Calculations with PBEsol+D3 in GPAW 26.7.0 determine at which biaxial strain in the (10-10) plane the minimum direct gap of GaN (wurtzite) reaches 1.78 eV within 0.02 eV. Before the calculations, each structure was relaxed with r2SCAN. Runs exist for -2, -1, 0, +1 and +2 % and for no other setting.

We start at −1 %, which gives 2.03 eV.

Too high, but with one run the direction is unknown. A second run at +1 % gives 1.79 eV. The target of 1.78 eV is thus met within tolerance, after two runs.